For Mg2Si (antifluorite), which share of Si replaced by Sn gives a shear modulus of 26 GPa, within 1 GPa? I find out by running PET-OMAD-S calculations in UPET 0.3.1. For this exercise, runs are possible at 0, 25, 50, 75 and 100 % only.

Starting at 100 %, I obtain 22 GPa. My first run already used a setting at one end of the range, and its value came out too low. That leaves only settings on one side, so I try 50 % next. It gives 29 GPa. A straight line through the last two runs reaches the target at about 71 %. The nearest setting available is 75 %, and it gives 26 GPa. This meets the target of 26 GPa within the tolerance, and the search stops.